Which biaxial strain in the (010) plane gives NbMo3C2N2 (Pm) the wanted density

For NbMo3C2N2 (Pm), the biaxial strain in the (010) plane is varied until the density comes within 0.01 g/cm³ of 8.16 g/cm³. All runs use BLYP in SIESTA. The settings that can be computed are -2.4, -1.6, -0.8 and 0 %.

The search starts at -1.6 %. The result there is 8.34 g/cm³. The value so far is too high. It is known that stretching a crystal usually lowers its density. The next setting is therefore -0.8 %. It gives 8.25 g/cm³. The next setting comes from a straight line through the last two runs, which gives about 0.00 %. The nearest available choice is 0 %. The run there gives 8.16 g/cm³. This is within the tolerance of the target. The search ends.